Target volume per atom of AlPS4 (I222) and the corresponding biaxial strain in the (001) plane

Calculations with r2SCAN+D3(BJ) in VASP were used to find the biaxial strain in the (001) plane at which AlPS4 (I222) attains a volume per atom of 24.19 Å³, within 0.02 Å³. Runs are restricted to the settings 0, +0.8, +1.6 and +2.4 %.

The first run, at +0.8 %, gave 24.32 Å³. The result up to this point was too high. This, together with the fact that stretching a crystal usually gives it more volume, led to 0 % being calculated next, and 24.18 Å³ was obtained. The value agrees with the target of 24.19 Å³ within the tolerance, and the search was therefore stopped after two runs. Interpolation between the runs places exactly 24.19 Å³ at about +0.057 %.